For Ge3SnO8 (Immm), I searched for the strain along [010] under uniaxial stress that gives a transverse strain of -0.162 % within 0.030 %, using calculations with PET-OMAD-S in UPET. Only -2.4, -1.2, +1.2 and +2.4 % could be used as settings in my runs.

At -1.2 %, where I began, the value came out as 0.167 %. Because a crystal that is stretched in one direction usually shrinks across it, and my value was too high, I tried +2.4 % next and obtained -0.281 %. A straight line through the last two runs reaches the target at about +1.4 %. The nearest setting I could use was +1.2 %, and it gave -0.153 %. Because this result is within the tolerance of the target, I did not need any further runs.

For reference, the table gives each of these runs in the sequence I ran them.

```
strain (%)	transverse strain (%)
-1.2	0.167
2.4	-0.281
1.2	-0.153
```